To find the share of In replaced by Sc for which the lattice parameter a of In2Si2O7 (C2/m) equals 6.7044 Å within 0.0080 Å, we run a series of SevenNet-l3i5 calculations in SevenNet 0.13.0. We can run calculations at 0, 25, 50, 75 and 100 %, and at no other settings.

A first calculation at 100 % yields 6.5485 Å. With the first run already at an end of the range and its value too low, there was just one direction left to go. Moving that way to 75 % gave 6.5974 Å. A linear estimate from the last two results puts the target near 20 %. We therefore run at 25 %, the closest available setting, and obtain 6.6881 Å. Going the right way, but not yet far enough, we take the next run at 0 % and obtain 6.7288 Å. Between 0 % and 25 %, which sit next to each other among the available settings, the result crosses the target of 6.7044 Å. Neither one falls within the tolerance, though, so the search stops without a match. 25 % comes closest with 6.6881 Å, and a straight line between the two would hit the target near 15 %.

The table below lists all of these runs in the order in which they were made.

```
share replaced (%)   a (Å)
100                 6.5485
75                  6.5974
25                  6.6881
0                   6.7288
```